**Formation energy of crystals of space group P4mm that contain platinum: search for a target value**

This section searches 11 crystals of space group P4mm that contain platinum for a formation energy of −0.46 eV/atom, within 0.03 eV/atom. Calculations are done individually with CP2K, using PBE. Values of volume per atom for each candidate, from earlier calculations, are listed below.

```
candidate    volume per atom (Å³)
Pd3PtSi4                     14.6
LaYGa4Pt4                    19.4
CoPtSiGe                     14.0
LaYPt4Sn4                    23.2
AlPt2Ir2As                   15.9
CuPtIrRu                     14.1
Ti3Ta2CuPt4                  15.7
LaYPt4Ge4                    19.5
ScTaZnPt                     17.4
Al3NiPtIr                    13.5
LaYPt4Si4                    18.0
```

Earlier results show that formation energies of crystals of space group P4mm that contain platinum mostly fall as their volumes per atom rise. The choice of candidates follows this. The search starts with AlPt2Ir2As, which gives −0.17 eV/atom. Too high. Moving to a larger volume per atom, the next run is LaYPt4Si4 (volume per atom 18.0 Å³), with a result of −1.08 eV/atom. A straight line through the last two results puts the target at a volume per atom of about 16.6 Å³. Of the remaining candidates, ScTaZnPt comes nearest (17.4 Å³), and it gives −0.45 eV/atom. With this result the target of −0.46 eV/atom is met. This is the crystal sought.